Li2Se (antifluorite): finding the pressure that gives the wanted density

This report tracks a search: we vary the pressure for Li2Se (antifluorite) until its density reaches 3.14 g/cm³ within 0.03 g/cm³, calculating with PBEsol in SIESTA 5.4.2. At present the workflow accepts just the settings 0, 2, 4, 6 and 8 GPa.

The first run, at 0 GPa, gives 2.88 g/cm³. The current value is too low, and pressure raises the density. The next run therefore uses 2 GPa and returns 3.03 g/cm³.

A linear estimate from the last two runs puts the target near 3.5 GPa. We run the nearest available setting, 4 GPa, and get 3.16 g/cm³. This is within the tolerance, so the search ends.